# Tuning of GaP (R-3m) toward a target band gap by means of the biaxial strain in the (0001) plane

Calculations with r2SCAN, performed in GPAW 26.7.0, are used to find the biaxial strain in the (0001) plane that brings the band gap of GaP (R-3m) to 0.85 eV within 0.02 eV. The settings accessible to the calculations are restricted to -1.5, -0.75, 0, +0.75 and +1.5 %.

The initial run is performed at 0 % and gives 1.03 eV. With the value too high and the direction of change not yet known, a second setting, +1.5 %, is tried. This gives 1.17 eV. A linear estimate from the last two runs places the target at about -1.93 %. The calculation is therefore performed at -1.5 %, the closest available setting, and yields 0.85 eV. Since the deviation from 0.85 eV is within the tolerance, this setting was accepted and the search was terminated after three runs.